Which biaxial strain in the (001) plane gives the wanted elastic constant C44 for GeO2 (rutile)

This search looks for the biaxial strain in the (001) plane that gives GeO2 (rutile) an elastic constant C44 of 151.2 GPa. The tolerance is 1.0 GPa. Each run uses PBEsol in Quantum ESPRESSO 7.5. The search is limited to -1.5, -0.75, 0, +0.75 and +1.5 %. Runs cannot be made at any other setting.

First run: at 0 %, the value is 140.9 GPa.

The result lies below the target. A second setting is needed to see the trend. At +0.75 %, the value is 135.8 GPa.

A straight line through the last two runs reaches the target at about −1.51 %. The nearest available setting is −1.5 %. It gives 151.2 GPa.

The target is met. The search ends here, after three runs.